The aim is to find, among 13 crystals that contain molybdenum, a crystal whose density of states near the Fermi level equals 0.83 states/eV per atom to within 0.03 states/eV per atom. Candidates are evaluated successively by r2SCAN calculations with Quantum ESPRESSO 7.5. Structural relaxation preceded the present calculations and was carried out with PBEsol. The following table gives the known mean atomic mass for all candidates.

| candidate | mean atomic mass (u) |
|---|---|
| MoP (WC type) | 63.5 |
| Ni3Mo (Pmmn) | 68.0 |
| FeWMoB2 (Cmmm) | 71.5 |
| HfMoC (P31m) | 95.5 |
| RuMo (WC type) | 98.5 |
| FeMo (Cmme) | 75.9 |
| VMoN2 (P-3m1) | 43.7 |
| ScMnCoMo (P4mm) | 63.7 |
| NbMo3 (P4/mmm) | 95.2 |
| MoSiC2 (P6_3mc) | 37.0 |
| Ba2ZrMoO6 (Fm-3m) | 55.8 |
| Li4MoH4 (I4/m) | 14.2 |
| NbCoRuMo (Pmmm) | 87.2 |

Within crystals that contain molybdenum, a higher mean atomic mass has mostly been found together with a higher density of states near the Fermi level in previous results, and this observation informs which candidate is examined next. We begin with Ba2ZrMoO6, for which the density of states near the Fermi level comes out as 0.31 states/eV per atom. With the result too low, RuMo is selected for its higher mean atomic mass (98.5 u). Its calculated value is 0.82 states/eV per atom. Accordingly, this is the crystal in question, and the search ends here.